### Finding the strain along [100] under uniaxial stress that gives CoCu (C2/m) a chosen uniaxial stress

Here we look for the strain along [100] under uniaxial stress at which the uniaxial stress of CoCu (C2/m) equals 1.346 GPa, within 0.200 GPa, based on PET-OMat-S calculations in UPET. Runs are available only at the following settings: -1.6, -0.8, +0.8 and +1.6 %.

The search starts at -0.8 %, which gives -1.297 GPa.

At this point the value is too low. We know that more stretching needs more tensile stress. Following that, the next choice is +0.8 %, and the result is 1.264 GPa.

The result lies within the tolerance, and the search is finished.